This memo sets out a search for the biaxial strain in the (001) plane giving PbO2 (Pa-3) a volume per atom of 12.89 Å³ within 0.01 Å³, using PBEsol calculations in VASP. For this study, calculations are possible at -1, -0.5, 0, +0.5 and +1 % and at no other setting.

We began at 0 %, which gives 12.97 Å³. The result stands too high, and stretching a crystal usually gives it more volume. On that basis -0.5 % is chosen next and gives 12.91 Å³. Still short of the target, though moving towards it. At -1 %, further on, the result is 12.85 Å³. The bracketing settings -1 % and -0.5 % are neighbours, and neither brings the result within tolerance of the target, which is 12.89 Å³. Of the two, -0.5 % is closer, at 12.91 Å³. A linear fit between them meets the target at approximately -0.67 %.